The aim is to identify, from 10 crystals of space group C2/c, a crystal whose lattice thermal conductivity at 300 K equals 5.52 W/(m K) with a tolerance of 0.30 W/(m K). Candidates are calculated one after another with r2SCAN in the unnamed plane-wave code.

The mean atomic mass, already known for every candidate, is listed below.

```
candidate  mean atomic mass (u)
LaTaO4                    63.98
YTaO4                     55.64
AsO2                      35.64
LaBiO4                    68.65
LuTaO4                    69.99
ScTaO4                    48.32
LuBiO4                    74.66
Sc2InN3                   41.13
YBiO4                     60.31
SbO2                      51.25
```

Earlier results for crystals of space group C2/c indicate that those with a higher mean atomic mass mostly have a lower lattice thermal conductivity at 300 K, and this trend guides the choice of candidates.

For the first candidate, LaTaO4, the calculated lattice thermal conductivity at 300 K is 3.82 W/(m K).

The result is below the target, so YTaO4, with a lower mean atomic mass of 55.64 u, is calculated next and gives 5.46 W/(m K).

This crystal thus satisfies the target, and the search ends after two runs in total.